Question: which of 14 crystals of space group P4mm that contain ruthenium reaches a density of 10.065 g/cm³, to within 0.200 g/cm³? Candidates are run one after another with PET-OMat-S in UPET.

The candidates and their known values of mean atomic mass are listed below.

| candidate | mean atomic mass (u) |
|---|---|
| Co2Pd2RuSi5 | 57.2 |
| Al4PtRh2Ru | 76.2 |
| Nb3Ru3CN5 | 55.3 |
| Ti2CuRu | 65.1 |
| Ru4GeB | 81.3 |
| TiVMnRu | 63.7 |
| TiPtRuW | 132.0 |
| Cd3CoAgRu3 | 100.9 |
| TaNbRu2 | 119.0 |
| TiCrRu2N2 | 55.0 |
| Ta3Nb4Ru7 | 115.9 |
| NbCr2RuN2 | 54.3 |
| NiRuSi2 | 54.0 |
| AlRhRuMo | 81.7 |

Since earlier results for crystals of space group P4mm that contain ruthenium show a higher mean atomic mass mostly going with a higher density, the search follows that pattern when choosing candidates.

1. Starting with AlRhRuMo, we get 9.583 g/cm³.
2. Too low. We move to a higher mean atomic mass and try Cd3CoAgRu3 (100.9 u), which gives 10.153 g/cm³.

That fits, so the search stops with this crystal.